The task: find one of 9 crystals that contain niobium whose mean nearest-neighbour distance is 2.4285 Å, within 0.0100 Å. We calculate candidates one by one with PBE+D3(BJ) in GPAW 26.7.0. The table gives the known mean atomic mass of each candidate.

| candidate | structure | mean atomic mass (u) |
|---|---|---|
| NbSbH8 | C2/m | 22 |
| Nb3ReSe4S4 | P3m1 | 76 |
| TaNbV2Se10 | Cm | 83 |
| Ti2NbMoS8 | P3m1 | 45 |
| Nb2TeSe3 | P-3m1 | 92 |
| NbTeS | R3m | 84 |
| ScNbP2I2 | Pm | 76 |
| Nb2W2TeSeS6 | Pm | 79 |
| NbCl5 | P2_1/c | 45 |

Earlier results for crystals that contain niobium show that those with a higher mean atomic mass mostly have a larger mean nearest-neighbour distance. We use this to guide the choice.

First we calculate Nb2TeSe3. We get 2.6226 Å. This is too high. So we pick a crystal with a lower mean atomic mass: Nb3ReSe4S4, with 76 u. It gives 2.4964 Å. Above the target. Next comes Ti2NbMoS8, with a lower mean atomic mass of 45 u. It gives 2.4274 Å. So this crystal is the one we want. The search ends.